The question for NbW3S8 (P-6m2) is at which biaxial strain in the (0001) plane its strain normal to the plane reaches −0.840 %, within 0.080 %. We are answering it with GFN1-xTB calculations in tblite. Runs are only possible at -2.4, -1.2, +1.2 and +2.4 %.

At −1.2 %, the starting point, the result is 0.390 %. Our current value is too high, and a crystal that is stretched in a plane usually gets thinner across it. That tells us which side to search, so the next setting was +2.4 %, giving −0.827 %. This is close enough to the target of −0.840 %, and we stop after two runs.